For ZrHfTi2O8 (C222), we search for the biaxial strain in the (100) plane that gives a band gap of 4.398 eV, within 0.003 eV. Each run uses GLLB-SC in GPAW. We relax the crystal structures with r2SCAN before these calculations. The workflow accepts only -2, -1, 0, +1 and +2 % as settings, so the answer has to come from this list.

We begin with -2 %, which gives 4.320 eV. Our first run sits at an extreme setting, and its value comes out too low. Only settings on one side remain, so we try 0 % next, which gives 4.390 eV. Since the last step helps but is too small, we go on to +1 % and obtain 4.404 eV. We find no setting that hits 4.398 eV. The results for 0 % and +1 % sit on either side of it, both outside the tolerance. Of the two, +1 % is closer, with 4.404 eV. A straight line through both results crosses 4.398 eV near +0.6 %.